The question is which of 14 crystals of space group P4mm that contain oxygen has a volume per atom of 12.73 Å³, within 0.10 Å³. The volume per atom is calculated with PBE+U in VASP, one candidate at a time.

The mean atomic mass of every candidate is already known and is listed below.

| candidate | mean atomic mass (u) |
|---|---|
| La3GdBr4O4 | 80 |
| KV2BiO6 | 45 |
| La3ScMn2O8 | 50 |
| ZrMnPb2O6 | 66 |
| HfMnPb2O6 | 74 |
| SrCa3Mn2O8 | 32 |
| TlFeSn2O6 | 59 |
| NaCo2BiO6 | 45 |
| SrTiO3 | 37 |
| NaTi2FeO6 | 27 |
| LiMn2SbO6 | 33 |
| NaTi2CoO6 | 27 |
| La3YMn2O8 | 53 |
| TlCo2BiO6 | 63 |

Earlier results for crystals of space group P4mm that contain oxygen point to a tendency for the volume per atom to be larger when the mean atomic mass is higher, and the search makes use of this. The crystal LiMn2SbO6 comes first, and its volume per atom turns out to be 11.68 Å³. As the result is too low, the search moves to a higher mean atomic mass and takes SrTiO3 (37 u), which comes out at 12.43 Å³. That is too low, so a crystal with a higher mean atomic mass is chosen next: NaCo2BiO6, whose mean atomic mass is 45 u. It gives 12.76 Å³. The value is close enough to the target of 12.73 Å³, so the search ends with this crystal.